Looking through crystals that contain barium for the right elastic constant C11

Here the task was to find, among 13 crystals that contain barium, a crystal with an elastic constant C11 of 277.95 GPa (tolerance 10.00 GPa). We worked through them one by one with SevenNet-l3i5 calculations in SevenNet.

Earlier calculations had already given us the mean nearest-neighbour distance of all the candidates. They are listed here.

| candidate | mean nearest-neighbour distance (Å) |
|---|---|
| Ba2SrZr3O9 (P-3m1) | 2.29 |
| Ba3Ti2TaO9 (P4/mmm) | 2.17 |
| Ba2TiCrO6 (P4/mmm) | 2.17 |
| BaNbO3 (cubic perovskite) | 2.25 |
| BaSrAs (I4/mmm) | 3.24 |
| Ba2NbBiO6 (P4/mmm) | 2.28 |
| BaHfAl2O6 (P4/mmm) | 2.01 |
| Ba3Hf2TaO9 (P4/mmm) | 2.25 |
| Ba6GaBiO2 (P4/mmm) | 2.99 |
| Ba2TaAlO6 (P4/mmm) | 2.15 |
| Ba2TiTaO6 (Fm-3m) | 2.21 |
| BaTiAl2O6 (P4/mmm) | 1.99 |
| Ba2ZrVS6 (P-3m1) | 2.61 |

We relied on a trend from earlier results for crystals that contain barium: a larger mean nearest-neighbour distance mostly came with a lower elastic constant C11. We picked Ba6GaBiO2 to start with, and it came out at 47.05 GPa. With the result below the target, we chose Ba2TaAlO6, which had a smaller mean nearest-neighbour distance at 2.15 Å, and got 291.06 GPa. From the last two results, a straight line gave about 2.20 Å as the mean nearest-neighbour distance to aim for. Among the remaining crystals Ba2TiTaO6 was closest, at 2.21 Å, and it gave 243.27 GPa. It was too low, so we went for a crystal with a smaller mean nearest-neighbour distance. That was Ba3Ti2TaO9, at 2.17 Å, and it came out at 278.67 GPa. That matched 277.95 GPa, which made this the crystal we had been after.